The task is to find the pressure at which GeSn (I-4m2) has a mean nearest-neighbour distance of 2.80 Å, to within 0.01 Å. Calculations with r2SCAN, run in VASP, are used for this. The admissible settings are 0, 2, 4 and 6 GPa, and no values between them are computed.

A first calculation at 0 GPa gives 2.84 Å. Result so far: too high. Physical basis for the next step: pressure usually brings the atoms closer together. Next setting: 2 GPa, giving 2.82 Å. The last two results, joined by a straight line, meet the target at about 4.0 GPa. At 4 GPa, the available setting closest to this, the result is 2.80 Å. This meets the target of 2.80 Å within the tolerance. The search is complete.

The table below lists all runs described above, in the order in which they were made.

| pressure (GPa) | mean nearest-neighbour distance (Å) |
|---|---|
| 0 | 2.84 |
| 2 | 2.82 |
| 4 | 2.80 |